Matching a wanted density among crystals of space group Cm

Using r2SCAN in VASP 6.6.1, we calculate the density of 13 crystals of space group Cm one by one until one reaches 3.297 g/cm³ within 0.090 g/cm³. Each candidate's mean atomic mass is known beforehand:

```
candidate    mean atomic mass (u)
B6AsP5                         25
Y3Sc2GaN6                      43
MgZnSi2O6                      24
NbW4Mo2                       146
AlGa4As5                       68
Al3BN4                         18
Al2Ga2As3P                     56
Si2GeSnC                       52
Ga6As5P                        69
Al2Ga2PN3                      33
Ga2B3P2N3                      28
MgCd4HgSeS5                    76
Mg4TeSeS2                      46
```

The choice is guided by earlier results for crystals of space group Cm: there, a higher mean atomic mass mostly means a higher density.

We start with B6AsP5. Its density comes out as 3.408 g/cm³. Too high. We move to a lower mean atomic mass and take MgZnSi2O6 (24 u), which gives 4.134 g/cm³. The result for MgZnSi2O6 runs against the rule of thumb, showing that mean atomic mass is not the only factor. We continue. Since the value is too high, we pick Al3BN4, whose mean atomic mass is lower at 18 u. The result is 3.333 g/cm³. With the target, 3.297 g/cm³, met, this is the crystal sought. The search ends after three runs.